### Finding the biaxial strain in the (0001) plane at which MgNi2Te3 (P6_322) reaches a target density

The density of MgNi2Te3 (P6_322) should come to 7.16 g/cm³, within 0.01 g/cm³. Calculations in the unnamed plane-wave code with HISS show at which biaxial strain in the (0001) plane this happens. Runs are possible only at -1.6, -0.8, 0, +0.8 and +1.6 %.

We start at +1.6 % and get 7.02 g/cm³. With the value too low, the search turns to +0.8 %, because stretching a crystal usually lowers its density. The run gives 7.07 g/cm³. A straight line through the last two results puts the target at roughly -0.64 %. At -0.8 %, the nearest setting available, the value is 7.16 g/cm³. The value falls within the tolerance. No further run is needed.